This entry identifies which of 12 crystals that contain nitrogen has a band gap of 2.2 eV, within 0.1 eV. It calculates the band gap for one candidate at a time with PBEsol in the unnamed code. The following table lists the mean atomic mass of each candidate, which is already known.

```
candidate,structure,mean atomic mass (u)
LaTiO2N,Pmma,46.6
Ta2NO,Imma,98.0
Ta3N,P-3m1,139.2
TaN,P-6m2,97.5
ScAl3N4,Cm,22.7
GdN,Imm2,85.6
GaInN2,P3m1,53.1
Ta2N,P-3m1,125.3
Ge3N4,P31c,39.1
ScAl7N8,P3m1,21.6
LaWN3,R3c,73.0
Ga3AlN4,Cmm2,36.5
```

Earlier results for crystals that contain nitrogen show that those with a higher mean atomic mass mostly have a smaller band gap. This guides the choice of candidates.

LaTiO2N comes first and gives 0.7 eV. Too low. A candidate with a lower mean atomic mass follows, namely ScAl7N8 at 21.6 u, and yields 3.9 eV. The last two results, joined by a straight line, point to a mean atomic mass of about 34.9 u. Ga3AlN4 (36.5 u) lies nearest and gives 2.2 eV. With this match, the search concludes after three runs.